**ZrHfO4 (P-4m2): finding the pressure that gives a chosen minimum direct gap**

This section determines the pressure at which ZrHfO4 (P-4m2) attains a minimum direct gap of 15.05 eV, with a tolerance of 0.01 eV. All runs use Hartree-Fock in VASP. Before these calculations, the structures were relaxed with r2SCAN. The available runs are limited to 0, 2.5, 5 and 10 GPa.

The search starts at 2.5 GPa, where the value is 14.99 eV. The value falls short of the target. To learn the direction, we try 10 GPa, which gives 15.06 eV. The target is reached at 10 GPa, where the value is 15.06 eV. This took two runs. An interpolation between the runs places the exact value of 15.05 eV near 8.93 GPa.